Which of 12 crystals of space group C2/m that contain oxygen has a formation energy of -2.1066 eV/atom, to within 0.0600 eV/atom? To answer this, the formation energy is calculated for one candidate at a time, with PBE+D3(BJ) in CP2K 2026.2. Each candidate's mean nearest-neighbour distance, known from earlier work of this kind, is given in the table that follows.

| candidate | mean nearest-neighbour distance (Å) |
|---|---|
| Li2MgGeO4 | 1.981 |
| Bi4AsBrO4 | 2.470 |
| In2Si2O7 | 1.729 |
| MgZnH4O4 | 1.201 |
| Bi4SbBrO4 | 2.526 |
| CsLuS2O8 | 1.696 |
| Al2O3 | 1.792 |
| Sr2SnPbO6 | 2.182 |
| Li2CdGeO4 | 2.000 |
| Bi4PBrO4 | 2.442 |
| Mg5Sn2O7 | 2.083 |
| HgBiO2 | 2.242 |

Among crystals of space group C2/m that contain oxygen, a larger mean nearest-neighbour distance has mostly gone together with a higher formation energy in earlier results, and this is used to choose among the candidates. First, Bi4PBrO4 is calculated, giving -0.8091 eV/atom. As the result lies above the target, the next choice is Al2O3, with a smaller mean nearest-neighbour distance of 1.792 Å. It gives -3.0610 eV/atom. From the last two results, a straight line suggests a mean nearest-neighbour distance of about 2.067 Å. The remaining candidate closest to this is Mg5Sn2O7 (2.083 Å), giving -2.1330 eV/atom. Since this agrees with -2.1066 eV/atom, the crystal sought has been found, after three runs.